Goal: find, among 13 crystals of three elements, a crystal whose maximum zone-centre phonon frequency without LO shift is 359.34 cm⁻¹ give or take 7.00 cm⁻¹. Method: PET-OMat-S, code: UPET 0.3.1, one crystal per run.

Each candidate's mean atomic mass is known in advance and given below.

| candidate | structure | mean atomic mass (u) |
|---|---|---|
| TaNb2P3 | Amm2 | 76.61 |
| Co3Pt2Re3 | Amm2 | 140.70 |
| Mg5SeS4 | Cm | 32.87 |
| In3As2P | Imm2 | 87.55 |
| CaTi2S4 | Imma | 37.72 |
| InAu2Sb3 | Imm2 | 145.67 |
| ZrNbSi2 | Immm | 60.08 |
| Al2GaCu2 | P3m1 | 50.16 |
| CoAu3Sn4 | P2/m | 140.59 |
| Al2Ni3Cu3 | P-4m2 | 52.59 |
| Al5Cu3Ag2 | C2/m | 54.13 |
| ScInN2 | C2/m | 46.95 |
| Ga5SbP6 | P3m1 | 54.68 |

Earlier results tell us that for crystals of three elements, the maximum zone-centre phonon frequency without LO shift is mostly lower when the mean atomic mass is higher. That guides the choice here. Our first calculation is for Ga5SbP6: 351.28 cm⁻¹. Too low. The next candidate is Al2Ni3Cu3, with a lower mean atomic mass of 52.59 u, and it gives 319.39 cm⁻¹. With Al2Ni3Cu3 we went further from the target instead of closer. The mean atomic mass clearly does not decide everything, but we continue. Since we fell short, we look for a lower mean atomic mass. Mg5SeS4, at 32.87 u, gives 359.23 cm⁻¹. That is close enough to 359.34 cm⁻¹, and this crystal is the one we were after.